Screening crystals of space group R-3m for a target elastic constant C33

One at a time, candidates from 12 crystals of space group R-3m are calculated with MACE-MPA-0 in MACE, until one shows an elastic constant C33 of 226.5 GPa within 10.0 GPa. The table below lists the volume per atom of every candidate, taken from earlier calculations.

\begin{tabular}{lr}
\hline
candidate & volume per atom (Å³) \\
\hline
Zr2HfSiO8 & 10.42 \\
Cs4TiSnI12 & 47.53 \\
Al2Cu3Ag3 & 14.86 \\
Al2Fe3Mo3 & 13.45 \\
Hf2Nb3C5 & 11.80 \\
Mg2ZnPt3 & 16.87 \\
ScZn2Al3O8 & 10.39 \\
Mg3ZnSn2O8 & 11.70 \\
TiSiO4 & 20.59 \\
ZrVH4 & 7.93 \\
Al3Cu4 & 13.76 \\
SrCaCl4 & 27.37 \\
\hline
\end{tabular}

The choice is guided by a trend seen in earlier results for crystals of space group R-3m: those with a larger volume per atom mostly show a lower elastic constant C33. First, Al2Fe3Mo3 is calculated. Its elastic constant C33 is 330.0 GPa. To bring the value down, a crystal with a larger volume per atom is chosen: Mg2ZnPt3, at 16.87 Å³. It gives 232.0 GPa. With this result the target is met, and the search among the crystals is complete.